Among 11 crystals of space group R-3m, we look for one with a density of 6.2 g/cm³, within 0.2 g/cm³. The density is calculated for one candidate at a time with PET-MAD-S 1.6 in UPET. We already know the mean atomic mass of all candidates. The table lists it.

| candidate | mean atomic mass (u) |
|---|---|
| Sc3GaN4 | 32.58 |
| Hg2TeSe | 151.94 |
| ZnPb3Te4 | 149.67 |
| Na4AsF | 30.98 |
| ScZrN2 | 41.05 |
| HfNbN2 | 74.85 |
| ZrHgH6 | 37.23 |
| TiGe | 60.25 |
| AlIn3Cd2O8 | 51.73 |
| TiZnH6 | 14.91 |
| MgO | 20.15 |

In earlier results for crystals of space group R-3m, the mean atomic mass and the density have mostly risen together, so that a higher mean atomic mass meant a higher density. The search follows this trend.

For ZnPb3Te4, tried first, the density is 7.8 g/cm³. This is too high, so the next candidate should have a lower mean atomic mass: TiGe, with 60.25 u. It gives 6.1 g/cm³. With this, the target of 6.2 g/cm³ is met within the tolerance, and the search among the crystals is over.